Finding the biaxial strain in the (010) plane that gives Zn2Cd4Te5Se (Pmm2) a chosen volume per atom

For Zn2Cd4Te5Se (Pmm2), what biaxial strain in the (010) plane gives a volume per atom of 31.58 Å³ within 0.04 Å³? Calculations with PBEsol, done in VASP, will tell us. Keep in mind that the search is limited to the settings 0, +0.8, +1.6 and +2.4 %, because runs can only be carried out at these.

Our first calculation is at 0 %. The result is 31.03 Å³. The result so far is too low. Since stretching a crystal usually gives it more volume, the next setting should lie on the side that corrects this, so we ran +1.6 %, which gave 31.60 Å³. This meets the target within the tolerance, and the search stops here. All together, two runs were made.